Which of the crystals of two elements had the minimum direct gap we wanted

The question was which of 9 crystals of two elements had a minimum direct gap of 1.27 eV, within 0.10 eV. We calculated the minimum direct gap one candidate at a time, with RPBE in Quantum ESPRESSO 7.5. From earlier calculations we already had the volume per atom of each candidate, listed below.

```
candidate           volume per atom (Å³)
SiGe (zinc blende)                 22.33
BN (wurtzite)                       6.01
GaN (wurtzite)                     12.00
Si3N4 (P6_3/m)                     10.71
ZnSe (wurtzite)                    24.41
CdSe (wurtzite)                    31.14
ZnO (rock salt)                    10.56
ZnO (zinc blende)                  12.87
AlN (wurtzite)                     10.78
```

Earlier results for crystals of two elements showed that those with a larger volume per atom mostly had a smaller minimum direct gap. We used that to guide the choice.

The search began with Si3N4, at 4.51 eV. That was too high, so the next crystal had a larger volume per atom. It was ZnSe, with 24.41 Å³, and it gave 1.22 eV. This was the crystal we wanted, so we stopped there.